### Maximum zone-centre phonon frequency without LO shift of Li4TiNb3 (Im-3m) and the biaxial strain in the (111) plane required for a given value

Which biaxial strain in the (111) plane gives Li4TiNb3 (Im-3m) a maximum zone-centre phonon frequency without LO shift of 486.3 cm⁻¹, to a tolerance of 2.0 cm⁻¹? Runs with MACE-MPA-0 in MACE settle the question. Only the settings -3, -2, -1 and 0 % may be used for the runs.

Starting at 0 %, one obtains 473.1 cm⁻¹. The search began at the end of the range. That first value was too low. So the remaining settings all lie on one side. Next comes −2 %, which gives 492.0 cm⁻¹. A straight line through the last two runs reaches the target at about −1.4 %. The nearest available setting, −1 %, gives 482.7 cm⁻¹. Between the adjacent settings −2 % and −1 % the result passes through the target of 486.3 cm⁻¹, but neither value is within the tolerance. The best available is −1 %, at 482.7 cm⁻¹. By linear interpolation the target would be reached at about −1.4 %.